### Finding a crystal with the wanted Debye temperature among crystals with the wurtzite structure

Using PBEsol in the unnamed code, we go through 10 crystals with the wurtzite structure one by one, looking for a Debye temperature of 387.36 K within 20.00 K.

For each candidate, the mean nearest-neighbour distance from earlier calculations is as follows.

\begin{tabular}{lr}
\hline
candidate & mean nearest-neighbour distance (Å) \\
\hline
AlAs & 2.4546 \\
LaN & 2.4209 \\
AlN & 1.8915 \\
AlP & 2.3663 \\
WN & 1.9863 \\
MgO & 1.9757 \\
ZnO & 1.9688 \\
GeC & 1.9731 \\
PaN & 2.1856 \\
SiSn & 2.5922 \\
\hline
\end{tabular}

For crystals with the wurtzite structure, earlier calculations suggest that the mean nearest-neighbour distance and the Debye temperature tend to move in opposite directions: a larger mean nearest-neighbour distance mostly means a lower Debye temperature. That guides which candidate to try.

Our first calculation is for SiSn and gives 316.62 K. That is too low, so a crystal with a smaller mean nearest-neighbour distance is next: AlAs, whose mean nearest-neighbour distance is 2.4546 Å. It gives 374.88 K. With that, the crystal we were after is found, after two runs.